## Search over strain along [11-20] under uniaxial stress for a given minimum direct gap of RbAlSiO4 (P6_3)

This search varies the strain along [11-20] under uniaxial stress for RbAlSiO4 (P6_3). The target minimum direct gap is 4.69 eV, within 0.01 eV. Each run is a calculation with PBE in VASP. Calculations can be done at -3, -1.5, 0, +1.5 and +3 % and at no other setting.

Run 1 is at 0 %. It gives 4.59 eV. The value is too low. One run does not show the direction. A second run at -1.5 % gives 4.64 eV.

A linear estimate from the last two runs gives about -3.0 %. The run is made at -3 %, the nearest setting. Result: 4.69 eV. This is within the tolerance. The search ends.